The task is to determine the thickness of a film with (001) faces that brings the band gap of SiO2 (P4_12_12) to 4.250 eV within 0.007 eV. All runs use r2SCAN+D4 in VASP. Before these calculations, all structures had been relaxed with PBE. The accessible settings are limited to 7.1, 8.9, 10.7 and 12.4 Å.

A first calculation at 7.1 Å returns 4.110 eV. First run at an extreme setting: value too low. Remaining settings are all on one side. Next run: 10.7 Å, result 4.226 eV. Correct direction, insufficient step. Next: 12.4 Å. Result: 4.247 eV. This is within tolerance of the target, and the search ends.